# Tuning the density of CaF2 (fluorite) through the biaxial strain in the (001) plane

The density of CaF2 (fluorite) is to be brought to 3.15 g/cm³, within 0.01 g/cm³, by choosing the biaxial strain in the (001) plane. Calculations use WC in SIESTA. Only the settings -1, 0, +1 and +2 % are available for calculation.

At 0 %, the first run yields 3.24 g/cm³. The search has so far given a value that is too high. We used the fact that stretching a crystal usually lowers its density to choose the next setting. That setting is +2 %. The result is 3.15 g/cm³. This is within the tolerance. The search is complete.